### Candidate selection for a required band gap among crystals of three elements

This memo sets out a search among 11 crystals of three elements for a band gap of 1.0 eV within 0.1 eV, calculating one candidate at a time with PBEsol+D3(BJ) in the unnamed plane-wave code.

Earlier calculations give the following values of mean nearest-neighbour distance for the candidates.

\begin{tabular}{lr}
\hline
candidate & mean nearest-neighbour distance (Å) \\
\hline
AlCuO2 (P6\_3/mmc) & 1.855 \\
Mg2Al2Se5 (P-3m1) & 2.440 \\
SrSnO3 (cubic perovskite) & 2.184 \\
HfTiGe2 (P2\_1/m) & 2.580 \\
Hg4Te3S (P-43m) & 2.641 \\
AgGaS2 (I-42d) & 2.320 \\
ScGaO3 (R32) & 1.981 \\
AlAgO2 (R-3m) & 1.949 \\
AlCuS2 (P6\_3/mmc) & 2.174 \\
AlAgS2 (I-42d) & 2.304 \\
AlAuS2 (P6\_3/mmc) & 2.296 \\
\hline
\end{tabular}

The selection draws on earlier results for crystals of three elements, in which a larger mean nearest-neighbour distance has mostly been accompanied by a smaller band gap.

The first calculation, for AlAuS2, yields 1.3 eV.

Since the value is too high, the search moves to a larger mean nearest-neighbour distance and takes AgGaS2 (2.320 Å), which yields 1.0 eV.

The result lies within tolerance of the target of 1.0 eV, so the search closes with this crystal.